The question is which of 16 crystals of space group R-3m reaches a mean nearest-neighbour distance of 3.13 Å, give or take 0.04 Å. Each candidate gets its own PBE calculation in VASP 6.6.1.

We already have the mean atomic mass for every candidate, listed below.

| candidate | mean atomic mass (u) |
|---|---|
| NiRu | 80 |
| Y5Al2N7 | 43 |
| InCd2Ag4Pd | 110 |
| ScAl2GaN4 | 28 |
| BaPb3 | 190 |
| AlGa4In3N8 | 48 |
| Hf4C3N | 96 |
| ZrSn3S8 | 59 |
| Al2Co2Cu | 47 |
| ZnPb3Te4 | 150 |
| Cu2SbBr | 82 |
| Li3NbGa3O8 | 30 |
| Nb2Ni3Ag | 78 |
| Sc8AlInN10 | 32 |
| Al2Cu3Ru3 | 68 |
| CuIr | 128 |

Looking at earlier results for crystals of space group R-3m, we see that a higher mean atomic mass usually comes with a larger mean nearest-neighbour distance. That tells us where to look.

The first candidate is BaPb3, which gives 3.43 Å.

The value being too high, the search turns to ZnPb3Te4, which has a lower mean atomic mass (150 u). Its calculated value is 3.15 Å.

So the search stops here: this crystal is the one, found after two runs.